At which biaxial strain in the (001) plane does Cu2AgSn (Pmn2_1) have a mean nearest-neighbour distance of 2.692 Å, within 0.001 Å? Calculations with PET-OMAD-S in UPET provide the answer. The calculations can only be run at the following settings: -1, -0.5, 0, +0.5 and +1 %.

At 0 %, the starting point, the result is 2.699 Å.

As stretching a crystal usually moves its atoms apart, and the present value is too high, the search moves towards −1 %. With this setting we obtain 2.692 Å. With this value inside the tolerance, the search is complete after two runs.